**Screening of crystals of space group I4/m for a target density**

Calculations with PBEsol in VASP 6.6.1 are used to find, among 8 crystals of space group I4/m, a crystal whose density equals 9.13 g/cm³ to within 0.10 g/cm³. Only one candidate is calculated at a time. The table below summarizes the mean atomic mass of each candidate, which does not need to be calculated.

```
candidate	mean atomic mass (u)
Ba2WPbO6	76.17
MgMoPb2O6	63.06
PbTiO3	60.61
NbPb2BiO6	81.23
Li4BiH4	26.75
Zr4HfSe10	88.87
NiRu4Si10	49.59
NbNi4	65.54
```

In earlier results for crystals of space group I4/m, the mean atomic mass and the density mostly increase together. This relation, limited to crystals of space group I4/m, served as a guide in the search.

1. A first calculation is performed for NiRu4Si10 and yields a density of 5.93 g/cm³.
2. A crystal with a higher mean atomic mass is required because the result lies below the target. NbPb2BiO6, with a mean atomic mass of 81.23 u, is calculated next and gives 9.14 g/cm³.

As this value lies within the tolerance of the target, the search among the crystals was concluded with this candidate.